Goal: among 14 crystals of space group Imm2, find one with a maximum zone-centre phonon frequency without LO shift of 189.7 cm⁻¹, within 20.0 cm⁻¹. Maximum zone-centre phonon frequency without LO shift is calculated one candidate at a time with SevenNet-0 in SevenNet. For each candidate, volume per atom is already known from earlier calculations:

```
candidate   volume per atom (Å³)
Si7C3                      13.51
ZrHfSiGeO8                 10.88
Mg3Te2Se                   31.59
Nb2CO                      11.49
HfAu7Pt                    18.04
In3Sb2P                    32.99
GeBi2Te3S                  32.81
AlGa2SbAs2                 25.66
TaNbAsP                    17.00
TaNbP2                     16.07
CsRbPdIBr5                 36.92
ScTa2GaO8                  11.71
BaZrAl2O6                  11.23
ScSn2BiO6                  15.63
```

Among crystals of space group Imm2, earlier results link a larger volume per atom to a lower maximum zone-centre phonon frequency without LO shift in most cases. The search uses this to pick the next candidate. ScSn2BiO6 is run first and gives 662.9 cm⁻¹. Result too high. Next candidate In3Sb2P, volume per atom 32.99 Å³, larger than before. Result 276.4 cm⁻¹. Straight-line estimate for volume per atom: 36.88 Å³. Of the remaining crystals, CsRbPdIBr5 (36.92 Å³) comes closest. Result 195.6 cm⁻¹. That matches the target of 189.7 cm⁻¹, so this crystal is the answer. Search closed after three runs.